I sought the biaxial strain in the (11-20) plane at which the mean nearest-neighbour distance of VGa3O7 (R3m) comes to 1.7767 Å with a tolerance of 0.0009 Å, running GFN1-xTB calculations in tblite at several settings. The available data are limited to the settings -1, 0, +1 and +2 %.

The run at 0 %, with which I began, gives 1.7657 Å. The search has so far produced a value that is too low. As stretching a crystal usually moves its atoms apart, the setting to try next is +1 %. Its result is 1.7717 Å. A straight line through the last two runs reaches the target at about +1.8 %. The nearest available setting is +2 %, and there I obtain 1.7771 Å. This lies within the tolerance of the target, so I end the search here, after three runs.